The target was a density of 5.12 g/cm³ for Sr3TiMoO7 (I4mm), with a tolerance of 0.01 g/cm³, and the setting to find was the biaxial strain in the (100) plane. All runs used PBE in Quantum ESPRESSO. Runs were possible at 0, +1, +2 and +3 % and at no other settings.

I started at 0 %, which gave 5.35 g/cm³.

With the result too high, I used the fact that stretching a crystal usually lowers its density to pick the side of the next step. +2 % gave 5.19 g/cm³.

A straight line through the last two runs reached the target at about +2.9 %. The nearest available setting was +3 %, which gave 5.12 g/cm³.

So the answer was +3 %, where the value came out at 5.12 g/cm³. In total the search needed three runs.